Matching a required ionisation energy within a set of films that contain gadolinium

Let us find, among 15 films that contain gadolinium, one whose ionisation energy is 3.31 eV within 0.20 eV. We calculate the candidates one by one with PBEsol in VASP 6.6.1. We start from the band gap of the candidates, which earlier calculations provide:

```
candidate       crystal structure                     film  band gap (eV)
GdNbO4(101)                I4_1/a                   14.2 Å            2.9
GdGa2InO6(100)                  –  13 Å, Gd at the surface            1.7
RbGdSe2(11-20)               R-3m                    4.2 Å            1.8
NaGdSeS(11-20)                R3m                    6.1 Å            0.8
Gd2O3(0001)                  R-3c                    7.5 Å            2.0
KGdS2(11-20)                 R-3m                    6.1 Å            1.1
GdN(110)                rock salt                    7.0 Å            0.2
Gd2SeO2(101)               I4/mmm                   10.9 Å            1.5
LaGdO3(11-20)                P3m1                    7.6 Å            2.7
GdY2N3(11-20)               P-3m1                    6.9 Å            0.7
RbGdS2(11-20)                R-3m                    6.1 Å            1.2
GdCl3(0001)                P6_3/m                    4.0 Å            2.8
GdScO3(001)                  Pnma                   10.9 Å            2.9
Gd2SO2(0001)                    –   12 Å, S at the surface            1.7
KGdO2(11-20)                 R-3m                    5.2 Å            1.4
```

To choose the next candidate, we use a trend from earlier results for films that contain gadolinium: where the band gap is larger, the ionisation energy is mostly higher too.

The first candidate is GdGa2InO6(100). Its ionisation energy comes out as 5.93 eV. That's above the target. Next is GdN(110), whose band gap is smaller at 0.2 eV, and it gives 2.17 eV. A linear estimate from the last two results suggests a band gap of roughly 0.7 eV. We take GdY2N3(11-20), whose band gap of 0.7 eV is nearest, and get 2.60 eV. Using a linear estimate through the last two points, we aim for a band gap of about 1.5 eV. That leads us to Gd2SeO2(101), with 1.5 eV, and the result is 3.22 eV. The result is close enough, so the search can stop here with this crystal.